### Determination of the isotropic strain required for a target energy above the undeformed crystal in CdSe (wurtzite)

The energy above the undeformed crystal of CdSe (wurtzite) was calculated with the unnamed code at the LDA level for several values of the isotropic strain, until a value of 6 meV/atom was reached within 2 meV/atom. No runs are possible at settings other than -3, -2.4, -1.8, -1.2 and -0.6 %.

The search was started at -0.6 %, where 2 meV/atom was found. The value obtained so far was too low. Since the energy rises as the crystal is deformed further, the search moved to -1.8 %, which gave 15 meV/atom. As the results at -1.8 % and -0.6 % enclose the target, the next calculation was carried out at -1.2 %, which gave 7 meV/atom. The target of 6 meV/atom is thus met within the tolerance, and the search was concluded after three runs.